Goal of this search: a lattice parameter b of 3.94 Å for AlP (R-3m), with a tolerance of 0.01 Å. The setting varied is share of P replaced by As. Calculations use PET-OMAD-S in UPET 0.3.1. Only a limited set of settings is available. It consists of 0, 25, 50, 75 and 100 %.

First try: 75 %. This gives 3.98 Å. The result is too high. One run says nothing about direction. So 25 % is tried. The result is 3.89 Å. A straight line through the last two runs reaches the target near 53 %. The closest available setting is 50 %. It gives 3.94 Å. This is within the tolerance. The search ends.

For reference, every run is listed below in sequence.

```
share replaced (%)	b (Å)
75	3.98
25	3.89
50	3.94
```